Calculations with PBEsol in Quantum ESPRESSO 7.5 were used to find the biaxial strain in the (010) plane at which MgZnSeS (Pmm2) has a band gap of 1.961 eV, within 0.003 eV. The accessible settings are restricted to 0, +0.8, +1.6 and +2.4 %.

A first calculation at +2.4 % yielded 1.753 eV. At the end of the range, the first run fell short of the target. This leaves only settings on one side as candidates. We therefore turn to +0.8 %. It gives 1.960 eV. This lies within the tolerance of the target value. No further runs are needed.